Candidates from a set of 10 magnesium vacancies are calculated in turn, with PBEsol in VASP 6.6.1, until one has a defect formation energy within 0.20 eV of 3.62 eV.

The table lists the outward shift of the neighbours of each candidate, taken from earlier calculations.

| candidate | crystal structure | defect | mean outward shift of neighbours (Å) |
|---|---|---|---|
| MgVCrO4 | Imma | Mg vacancy, cell of 27 atoms | 0.080 |
| MgSiAs2 | R-3m | Mg vacancy, cell of 51 atoms | 0.041 |
| MgHgTeSe | R3m | Mg vacancy, cell of 27 atoms | -0.077 |
| KMgH3 | cubic perovskite | Mg vacancy, cell of 39 atoms | 0.128 |
| MgZnSi2O6 | R3 | Mg vacancy, cell of 39 atoms | 0.065 |
| Mg2Zn3SeS4 | R3m | Mg vacancy (next to 4 S), cell of 29 atoms | -0.113 |
| MgZn2O3 | Cm | Mg vacancy (site 2 of 2), cell of 35 atoms | 0.200 |
| MgGaInO4 | R3m | Mg vacancy, cell of 27 atoms | 0.134 |
| Mg6TeSe3S2 | P3m1 | Mg vacancy (next to 3 Se and 1 Te), cell of 47 atoms | -0.203 |
| MgZnO2 | P-4m2 | Mg vacancy, cell of 31 atoms | 0.205 |

Earlier results for magnesium vacancies show that those with a larger outward shift of the neighbours mostly have a higher defect formation energy. This guides the choice.

The calculation for the Mg vacancy in KMgH3, the first candidate, yields 5.39 eV. The result exceeds the target. The next candidate should have a smaller outward shift of the neighbours, and the Mg vacancy in MgSiAs2, at 0.041 Å, is chosen. It yields 1.58 eV. A linear estimate places the target at an outward shift of the neighbours of about 0.088 Å. Among those not yet calculated, the Mg vacancy in MgVCrO4 comes closest with 0.080 Å. It yields 3.54 eV. The result matches the target of 3.62 eV within the tolerance. This crystal is the one looked for.